### Among crystals of space group Fm-3m that contain oxygen: finding a crystal with a given density

The task was to find a crystal with a density of 7.5 g/cm³, within 0.1 g/cm³, among 16 crystals of space group Fm-3m that contain oxygen. Calculations used PET-OMat-S in UPET, one crystal after another.

Each candidate came with a known mean atomic mass, shown below.

| candidate | mean atomic mass (u) |
|---|---|
| BaCaZr2O6 | 45.6 |
| Sr2FeWO6 | 51.1 |
| Ba2YTaO6 | 64.1 |
| Sr2TiSnO6 | 43.8 |
| Sr2VSbO6 | 44.4 |
| BaCaTi2O6 | 36.9 |
| Ba2TaInO6 | 66.6 |
| NaNdZr2O6 | 44.6 |
| Ba2ZnOsO6 | 62.6 |
| Sr2FeTeO6 | 45.5 |
| Sr2FeBiO6 | 53.6 |
| NiMoPb2O6 | 66.5 |
| BaCaHf2O6 | 63.0 |
| SrRu2SnO6 | 50.4 |
| CaSc2GeO6 | 29.9 |
| Ba2YNbO6 | 55.2 |

Among crystals of space group Fm-3m that contain oxygen, a higher mean atomic mass had mostly gone with a higher density in earlier results. We used this to choose.

The search began with BaCaTi2O6, which gave 4.9 g/cm³. Too low. The next candidate needed a higher mean atomic mass. Ba2ZnOsO6 had 62.6 u and gave 7.5 g/cm³. This crystal met the target of 7.5 g/cm³. The search ended.